Here we search 14 crystals that contain tungsten for one with a bulk modulus of 225.1 GPa, with a tolerance of 9.0 GPa. Each step is a PBEsol calculation in CP2K for a single candidate.

From earlier calculations, we already know the formation energy of each candidate. They are listed here.

| candidate | formation energy (eV/atom) |
|---|---|
| TiWC2 (Pmm2) | −0.1903 |
| V2FeW (Heusler) | −0.0649 |
| AlFe2W (Heusler) | −0.1933 |
| WMo (CsCl type) | −0.0059 |
| AlWN2 (P3m1) | −0.7672 |
| NbWAsP3 (Cm) | −0.5452 |
| LiRu2W (Heusler) | −0.0119 |
| W2S3O3 (C2/m) | −1.1561 |
| WN (NiAs type) | −0.5060 |
| WSnO5 (Cc) | −1.8333 |
| WMoPb2O8 (I-4) | −1.9428 |
| NbWO4 (Cmmm) | −2.2778 |
| RuWN2 (P3m1) | −0.0364 |
| WMo2Si6 (C222) | −0.4674 |

A useful pattern from earlier results: among crystals that contain tungsten, a higher formation energy mostly comes with a higher bulk modulus. We will use this as a guide.

Starting with AlFe2W, we get a bulk modulus of 256.3 GPa.

Too high. The next candidate should have a lower formation energy, so we take WMo2Si6, at −0.4674 eV/atom, and get 221.9 GPa.

This crystal matches the target closely enough, and the search is complete.